# Finding the strain along [100] under uniaxial stress at which Ti2N2O (Cmc2_1) reaches a target mean nearest-neighbour distance

For Ti2N2O (Cmc2_1), the strain along [100] under uniaxial stress is varied until the mean nearest-neighbour distance comes to 1.862 Å, within 0.001 Å. The calculations use PET-OMat-S in UPET. The available settings are -1, 0, +1 and +2 %, and runs at any other setting are not possible.

At 0 %, the result is 1.859 Å. Value too low. The correction follows from the fact that stretching a crystal usually moves its atoms apart, so +1 % is run next and gives 1.862 Å. That meets the target of 1.862 Å. Search complete.